**Searching crystals that contain iodine for a wanted elastic constant C12**

Using PET-MAD-S 1.6 in UPET, I compute the elastic constant C12 of one candidate after another among 11 crystals that contain iodine until one is at 28.14 GPa to within 1.00 GPa. I collected the formation energy of the candidates from earlier calculations:

| candidate | formation energy (eV/atom) |
|---|---|
| K2MgI4 (I4/mmm) | −1.5958 |
| NaAgICl (P4/mmm) | −1.1727 |
| KAgI2 (P-3m1) | −1.0779 |
| Mg2PI (P3m1) | −0.9780 |
| Zn2AsI (R-3m) | −0.2232 |
| NaSr2AsI2 (P-6m2) | −1.6131 |
| RbI3 (I4/mmm) | −0.8801 |
| LiAlPI (P6_3mc) | −0.2347 |
| Ag2ICl (P3m1) | −0.4969 |
| KSr2AsI2 (P-6m2) | −1.6917 |
| Cs2SnI6 (Fm-3m) | −1.2400 |

Earlier results for crystals that contain iodine show that those with a higher formation energy mostly have a higher elastic constant C12. I use this to choose the next candidate. I started with Mg2PI and got 25.28 GPa. That is too low, so next is a crystal with a higher formation energy: RbI3, at −0.8801 eV/atom. It gives 27.47 GPa. RbI3 meets the target with 27.47 GPa, after two runs.